Among 12 crystals of space group P6_3/mmc that contain silver, I looked for one with a formation energy of -0.134 eV/atom within 0.030 eV/atom, calculating the formation energy with PBE in GPAW for one candidate at a time. Table 1 lists the volume per atom of each candidate, taken from earlier calculations.

| candidate | volume per atom (Å³) |
|---|---|
| CdAg2 | 20.000 |
| Ag2CO3 | 14.299 |
| InAg2 | 19.658 |
| SrAgBi | 30.966 |
| Al3Ag | 18.531 |
| Ag2B3 | 11.844 |
| LiAgSn | 20.216 |
| BaAgBi | 34.267 |
| NaAgSn | 22.951 |
| LiAg3 | 17.125 |
| BeAgAs | 17.030 |
| InNiAg | 16.948 |

Within crystals of space group P6_3/mmc that contain silver, earlier calculations show that the formation energy mostly moves against the volume per atom, such that a larger volume per atom means a lower formation energy. The search followed this trend.

The first candidate was SrAgBi, for which I obtained a formation energy of -0.622 eV/atom. This is too low, so I turned to a crystal with a smaller volume per atom: NaAgSn, whose volume per atom is 22.951 Å³. It gave -0.129 eV/atom. The crystal thus meets the criterion, and the search was complete after two runs.